Target volume per atom within crystals that contain sulfur

The task is to find, among 12 crystals that contain sulfur, one whose volume per atom is 24.044 Å³ within 0.500 Å³. Calculations use optB88-vdW in SIESTA 5.4.2, one crystal at a time.

Each candidate's mean atomic mass is known beforehand, as listed below.

| candidate | mean atomic mass (u) |
|---|---|
| MgZn3S4 (P-43m) | 43.59 |
| CdZnS2 (R3m) | 60.48 |
| Mg6Se5S (R3) | 47.73 |
| BaS (rock salt) | 84.70 |
| KS (NiAs type) | 35.58 |
| CdHg3Te3S (Pmm2) | 141.13 |
| VCu3S4 (P-43m) | 46.23 |
| Mn2CdHgS4 (P3m1) | 68.89 |
| Mg4Se3S (Pm-3m) | 45.77 |
| ScNbS4 (P2/m) | 44.35 |
| Zn6Te2Se3S (P3m1) | 76.37 |
| TiSnAs2S2 (Imm2) | 63.42 |

The choice is guided by earlier results for crystals that contain sulfur: where the mean atomic mass is higher, the volume per atom is mostly larger as well.

First: ScNbS4, with a volume per atom of 21.061 Å³. Too low, so next is TiSnAs2S2, with its higher mean atomic mass (63.42 u). It comes out at 21.192 Å³. Too low. Next comes BaS, with a higher mean atomic mass of 84.70 u, giving 33.147 Å³. On a straight line through the last two points, the target lies near a mean atomic mass of 68.50 u. Mn2CdHgS4 (68.89 u) is nearest and yields 24.227 Å³. This crystal is the one looked for, found after four runs.